Search among crystals that contain aluminium for a target elastic constant C11

We look for a crystal among 11 crystals that contain aluminium with an elastic constant C11 of 60 GPa, to within 10 GPa. Each run covers one candidate, with MACE-MPA-0 in MACE 0.3.16. The table lists the volume per atom of each candidate as obtained in earlier calculations.

```
candidate            volume per atom (Å³)
Sc2AlGaP4 (P3m1)                    23.60
AlGaIn2Sb4 (P-42m)                  32.84
Al5Ga5As2C6 (P3m1)                  14.08
AlGa3S6 (R3)                        18.54
Al2RhRu (Heusler)                   13.51
Al7Ni3 (Im-3m)                      14.68
ZnAl2SnO6 (P-6m2)                   11.65
Al2CoRu (Heusler)                   12.61
Ti3AlNi4 (Im-3m)                    13.27
Ta4Al3C6 (P6_3/mmc)                 11.24
Al4Sb3As (P-43m)                    28.10
```

The choice is guided by earlier results for crystals that contain aluminium: there, a larger volume per atom mostly means a lower elastic constant C11.

AlGa3S6 comes first and gives 141 GPa. Too high. We move to a larger volume per atom and take Sc2AlGaP4 (23.60 Å³), which gives 101 GPa. A straight line through the last two results puts the target at a volume per atom of about 28.79 Å³. Of the remaining candidates, Al4Sb3As comes nearest (28.10 Å³) and gives 80 GPa. The last two results, joined by a straight line, point to a volume per atom near 32.39 Å³. Among those left, AlGaIn2Sb4 at 32.84 Å³ is closest, and it gives 62 GPa. This crystal is therefore the one looked for. Search complete after four runs.